Calculations with HSE06+D3(BJ) in VASP were used to locate the share of In replaced by Al at which the band gap of In8Sb3As2P3 (Pm) came to 0.84 eV, within 0.04 eV. The crystal structures had been relaxed with r2SCAN before these calculations. Only the settings 12.5, 62.5, 87.5 and 100 % were available for the calculations.

The first run, at 87.5 %, gave 1.17 eV. With the value above the target and only one run available, the direction was unknown. A second run at 100 % gave 1.34 eV.

A linear estimate from the last two runs placed the target near 63 %. The run at 62.5 %, the closest available setting, yielded 0.83 eV. The result was accordingly accepted as matching the target of 0.84 eV, and the search was stopped.

The runs described above were made in the order shown below.

| share replaced (%) | band gap (eV) |
|---|---|
| 87.5 | 1.17 |
| 100 | 1.34 |
| 62.5 | 0.83 |